# Search over share of Rb replaced by Cs for a target lattice parameter c of Rb2Se3 (Cmc2_1)

The target was a lattice parameter c of 7.99 Å, within 0.02 Å, for Rb2Se3 (Cmc2_1), to be reached by choosing the share of Rb replaced by Cs. The calculations were done with PBEsol in VASP. No runs were possible at settings other than 0, 25, 50, 75 and 100 %.

The first run, at 0 %, gave 7.72 Å.

Because the first run had already used an extreme setting and its value was too low, the search could only move in one direction. The next run used 50 %, which gave 7.87 Å.

A linear estimate from the last two runs put the target at about 90 %, so the next run was at 100 %, the closest setting available. It gave 8.04 Å.

From the last two runs, a linear estimate placed the target near 85 %. The closest setting that could be used was 75 %, where the value was 7.96 Å.

No setting met the target. The target of 7.99 Å lay between the results for the neighbouring settings 75 % and 100 %, but neither result was within the tolerance. The closest was 75 %, with 7.96 Å. A straight line between the two results reaches the target at about 84 %.